We determine the thickness of a film with (11-20) faces for which the surface energy of Si2GeC (R3m) comes to 0.72 J/m², within 0.01 J/m², by a sequence of calculations with SevenNet-l3i5 in SevenNet 0.13.0. At settings other than 5, 6.7, 8.4 and 10 Å, no runs could be done.

The calculation at 10 Å serves as a starting point and gives 0.65 J/m². At the outermost setting the first result falls short of the target. The remaining candidates all lie on one side of it, so 6.7 Å follows, with the result 0.76 J/m². The runs at 6.7 Å and 10 Å lie on either side of the target, and 8.4 Å is chosen between them. The calculation gives 0.71 J/m². With this value the tolerance is met, and the search is complete.